**Screening crystals that contain nitrogen by band gap**

Among 10 crystals that contain nitrogen, we look for one with a band gap of 3.588 eV, to within 0.070 eV. Candidates are calculated one after another with PBE in CP2K 2026.2. Before these calculations, all structures were relaxed with a different method, PBEsol.

The mean atomic mass of each candidate is already known and is listed below.

\begin{tabular}{lr}
\hline
candidate & mean atomic mass (u) \\
\hline
ScIn2N3 (P-3m1) & 53 \\
KTiCuN2 (P-4m2) & 36 \\
Zr3Sn3N8 (R-3m) & 53 \\
MgHf2ZnAl8N12 (Cm) & 35 \\
WMo2N3 (P-6m2) & 70 \\
Zr2Ti2NbN5 (Immm) & 44 \\
Y6ScAlN8 (P2/m) & 45 \\
Ta2N3 (Pnma) & 81 \\
HfTa3CN3 (Amm2) & 97 \\
SiGe2Sn3N8 (C2/m) & 46 \\
\hline
\end{tabular}

For crystals that contain nitrogen, earlier results link mean atomic mass and band gap: where the mean atomic mass is higher, the band gap is mostly smaller. This trend guides the choice.

The first candidate is ScIn2N3, with a band gap of 1.209 eV.

Too low, so we move to a lower mean atomic mass. For MgHf2ZnAl8N12, with 35 u, the result is 3.552 eV.

Its value matches the target of 3.588 eV within the tolerance, so this is the crystal we were looking for.